## Which pressure gives RbHf2GaO6 (P4/mmm) the wanted lattice parameter c

At which pressure does RbHf2GaO6 (P4/mmm) reach a lattice parameter c of 3.9883 Å, to within 0.0030 Å? This is settled by r2SCAN calculations run in VASP. Of all possible settings, only 0, 2.5, 5, 7.5 and 10 GPa can be used in a run.

At 0 GPa, the first calculation returns 4.0436 Å. With the value too high and the fact that pressure usually shortens the lattice parameters, 2.5 GPa is the next setting to run. It yields 4.0247 Å. Drawing a straight line through the two latest results puts the target at about 7.3 GPa, so 7.5 GPa is used as the nearest available setting. Result: 3.9900 Å. This meets the tolerance. Search finished.